### Finding a crystal with a chosen longitudinal speed of sound among crystals of two elements

Which of 11 crystals of two elements had a longitudinal speed of sound of 5.875 km/s, within 0.090 km/s? To find out, we calculated the longitudinal speed of sound of one candidate at a time, using SevenNet-l3i5 in SevenNet 0.13.0.

Earlier calculations had given us the mean nearest-neighbour distance for each candidate. The table below lists them.

<table>
<tr><th>candidate</th><th>mean nearest-neighbour distance (Å)</th></tr>
<tr><td>SiGe (P3m1)</td><td>2.42</td></tr>
<tr><td>MoN (wurtzite)</td><td>1.99</td></tr>
<tr><td>PtPb2 (P31m)</td><td>2.85</td></tr>
<tr><td>Co3Pd (Imm2)</td><td>2.48</td></tr>
<tr><td>Al5In (C2/m)</td><td>2.85</td></tr>
<tr><td>SiGe (wurtzite)</td><td>2.42</td></tr>
<tr><td>Ag3Pt (Cu3Au type)</td><td>2.90</td></tr>
<tr><td>WAs2 (I4/mcm)</td><td>2.55</td></tr>
<tr><td>Si3Ge7 (R3m)</td><td>2.43</td></tr>
<tr><td>Co3Cu5 (P2/m)</td><td>2.48</td></tr>
<tr><td>MgZn13 (Fm-3c)</td><td>2.62</td></tr>
</table>

Our choice was guided by earlier results for crystals of two elements. In those, a larger mean nearest-neighbour distance had mostly come with a lower longitudinal speed of sound.

The search started with Co3Cu5. The calculation gave 5.566 km/s. Since the value was too low, the next candidate needed a smaller mean nearest-neighbour distance. We took SiGe (P3m1) (2.42 Å), which gave 5.861 km/s. That was close enough, and we had found the crystal we were after.